The question is which of 12 crystals with the Heusler structure reaches a net spin moment per atom of 0.89 μB, within 0.04 μB. Each candidate is calculated in turn, with LDA in VASP. Table: density of states near the Fermi level for each candidate, from earlier calculations.

```
candidate,DOS within 0.2 eV of the Fermi level (states/eV per atom)
MnCrGe2,0.84
AlFeCo2,0.47
MnAlNi2,0.74
VCo2Si,1.22
CuRu2Sn,1.54
MnGa2Co,1.51
AlFe2Mo,0.94
MnNi2Sn,0.70
MnCrGa2,0.79
Mn2AuPd,0.74
CoAg2Sn,1.03
AlCo2Mo,1.18
```

Among crystals with the Heusler structure, a higher density of states near the Fermi level mostly goes with a smaller net spin moment per atom, according to earlier results. We use this to choose the next candidate.

Start with MnGa2Co. The run gives 0.33 μB. Below the target. Next candidate: AlCo2Mo, with a lower density of states near the Fermi level of 1.18 states/eV per atom. Result: 0.42 μB. This is too low. The next choice is AlFe2Mo, whose density of states near the Fermi level is lower, at 0.94 states/eV per atom. It gives 0.18 μB. The result for AlFe2Mo moved away from the target. This goes against the rule of thumb. So the density of states near the Fermi level is not all that counts. The search goes on. Since the value is too low, we turn to AlFeCo2, with a lower density of states near the Fermi level of 0.47 states/eV per atom. The result is 1.19 μB. A linear estimate places the target near a density of states near the Fermi level of 0.61 states/eV per atom. The next candidate is MnNi2Sn (0.70 states/eV per atom), the closest of those remaining, with a result of 0.91 μB. This crystal meets the target. The search is complete.